# Finding the biaxial strain in the (001) plane that gives SiO2 (C222_1) the wanted density

At which biaxial strain in the (001) plane does the density of SiO2 (C222_1) reach 2.167 g/cm³, within 0.004 g/cm³? We answer this with calculations using HSE06 in the unnamed code. For this question, the runs are limited to -1, -0.5, 0, +0.5 and +1 %. Other settings cannot be computed here.

We start at 0 % and get 2.146 g/cm³. Our result is too low, so we need to move the setting. We know that stretching a crystal usually lowers its density. That points us to −0.5 %, which gives 2.169 g/cm³. This result is within the tolerance, and we are done after two runs. Between the runs, the value should pass 2.167 g/cm³ at about −0.457 %, if we interpolate.